# Matching a prescribed band gap within crystals of space group Fm-3m

Which of 10 crystals of space group Fm-3m has a band gap of 4.6 eV, to within 0.1 eV? The band gap is obtained candidate by candidate from AM05 calculations in SIESTA.

Earlier calculations give the mean nearest-neighbour distance of each candidate, as listed in the following table.

```
candidate  mean nearest-neighbour distance (Å)
NaAsF6                                   1.838
Ba2TiSnO6                                2.167
Cs2CrF6                                  2.134
Cs2PtF6                                  2.233
Li3Ag                                    2.765
Au3W                                     2.779
Ca2TiSnO6                                2.109
Sr2TiSnO6                                2.132
Rb2SnCl6                                 2.734
AlMo3                                    2.695
```

In earlier work on crystals of space group Fm-3m, crystals with a larger mean nearest-neighbour distance were mostly found to have a smaller band gap. The search uses this tendency to select candidates.

Li3Ag is taken first and gives 0.0 eV. As the result falls short of the target, the next candidate has a smaller mean nearest-neighbour distance. This is NaAsF6, at 1.838 Å, which gives 4.7 eV. This crystal is therefore the one sought, and the search ends.